Sc2TiSiO7 (Cm): biaxial strain in the (001) plane for a specified volume per atom

Task: find the biaxial strain in the (001) plane at which the volume per atom of Sc2TiSiO7 (Cm) reaches 12.62 Å³, within 0.02 Å³. Calculations with PBE in VASP 6.6.1 answer this. The available settings are limited to -3.6, -2.4, -1.2 and 0 %. No other values can be run.

Run 1 is at −2.4 %: 12.31 Å³. Stretching a crystal usually gives it more volume. As the value is too low, 0 % is the next setting to try. It gives 12.61 Å³. The target is met within the tolerance, which ends the search.